The aim is to find the strain along [110] under uniaxial stress at which ZrPtGe (half-Heusler) attains a minimum direct gap of 1.840 eV (tolerance 0.010 eV). Calculations with PBEsol in GPAW are used to answer this. Calculations are available only at the following settings: -3, -2, -1 and 0 %.

Starting at −1 %, the value obtained is 1.765 eV. Being too low, the result calls for a second run to establish the direction. At −3 %, the value is 1.584 eV. The straight line through the previous two results meets the target at about −0.2 %. Taking the nearest available setting, 0 %, the value obtained is 1.845 eV. The target is thereby reached within the tolerance, which ends the search after a total of three runs.

The table below lists all runs described above, in the order in which they were carried out.

| strain (%) | minimum direct gap (eV) |
|---|---|
| −1 | 1.765 |
| −3 | 1.584 |
| 0 | 1.845 |